**Crystals of space group R-3c with a given minimum direct gap**

Which of 8 crystals of space group R-3c has a minimum direct gap of 1.080 eV, within 0.100 eV? The minimum direct gap is calculated for one candidate at a time with WC in SIESTA 5.4.2. Structural relaxation preceded the calculations and was done with PBEsol. Known values of mean atomic mass for the candidates are as follows.

```
candidate  mean atomic mass (u)
ZrHgS3                       78
In2O3                        56
Al2O3                        20
LiTaO3                       47
Y2O3                         45
Ga2O3                        37
LiBiO3                       53
Sc2O3                        28
```

The choice is guided by earlier results for crystals of space group R-3c, in which the minimum direct gap is mostly smaller where the mean atomic mass is higher. Calculation begins with Ga2O3, whose minimum direct gap is 2.845 eV. To lower the result, In2O3, with a higher mean atomic mass of 56 u, is calculated next: 1.121 eV. This crystal meets the criterion, and the search concludes after two runs.